This search determined the pressure at which the minimum direct gap of SrCl2 (fluorite) equalled 5.246 eV within 0.005 eV, using PBEsol in VASP. The runs were restricted to the following settings: 0, 1.5, 3 and 4.5 GPa.

The run at 1.5 GPa came first and gave 5.309 eV. The result was too high, and by itself it could not show the direction to take. A run at 4.5 GPa followed and gave 5.244 eV. The result lay within the tolerance around the target of 5.246 eV, so no further run was made. Interpolation between the runs placed the exact value of 5.246 eV at roughly 4.41 GPa.